## Dependence of the mean nearest-neighbour distance of Si7Sn3 (R3m) on biaxial strain in the (0001) plane

At what biaxial strain in the (0001) plane does the mean nearest-neighbour distance of Si7Sn3 (R3m) equal 2.4032 Å to within 0.0010 Å? This is determined by LDA calculations in CP2K. Only the settings -2.4, -1.6, -0.8 and 0 % can be computed.

Run 1: at −2.4 %, result 2.3956 Å. It is known that stretching a crystal usually moves its atoms apart. With the present value too low, the next run uses −0.8 % and gives 2.4109 Å.

A straight line through the last two runs reaches the target at about −1.61 %. The nearest available setting is −1.6 %, which gives 2.4030 Å. With this result the target of 2.4032 Å is reached within the tolerance, and the search stops.